The aim is to find, among 16 crystals that contain tin, one with a Young's modulus of 310.1 GPa to within 10.0 GPa. Candidates are calculated one after another using PBEsol in the unnamed code.

For each candidate, the mean nearest-neighbour distance is known from earlier calculations and is given here.

```
candidate,structure,mean nearest-neighbour distance (Å)
Ag2SnTe2Se,Cmc2_1,2.66
GeSn5Se6,C2/m,2.89
Sn6Te5Se,C2/m,3.06
Ge3Sn3N8,C2,1.89
Si3GeSn4O16,Immm,1.85
Al3Cu2Sn,Fmm2,2.58
SiSn5,P-3m1,2.71
Ti2GeSnO6,P4/mmm,2.08
CaSn3Se2S2,P4/mmm,2.92
Sn4Te2SeS,P2/m,2.98
CuAg5Sn6,R-3,2.72
Lu5Sn3,P6_3/mcm,3.01
HfSiGeSnO8,Cmm2,1.87
SiGe4Sn3C8,Fmm2,1.99
Si3SnC2,Cm,1.85
SiSn,zinc blende,2.60
```

Previous results show a trend within crystals that contain tin: a larger mean nearest-neighbour distance mostly goes with a lower Young's modulus. The search uses this to choose.

The first candidate is GeSn5Se6, with a calculated Young's modulus of 82.7 GPa.

A smaller mean nearest-neighbour distance is needed after this low result, and Si3GeSn4O16, at 1.85 Å, is calculated next, giving 311.2 GPa.

In total two runs were needed to find the crystal that was looked for.